Task: find the biaxial strain in the (001) plane that gives ZrFe2 (cubic Laves) a density of 7.80 g/cm³, within 0.01 g/cm³. The answer comes from SevenNet-0 calculations done in SevenNet 0.13.0. Only -1.5, -1, -0.5 and 0 % are possible as settings for the runs.

A first run at 0 % gives 7.69 g/cm³. So far the result is too low. It is known that stretching a crystal usually lowers its density. This points to −0.5 % as the next setting, which gives 7.73 g/cm³. A straight line through the last two runs reaches the target at about −1.37 %. The nearest available setting is −1.5 %, which gives 7.80 g/cm³. This is within the tolerance, and the search ends after three runs.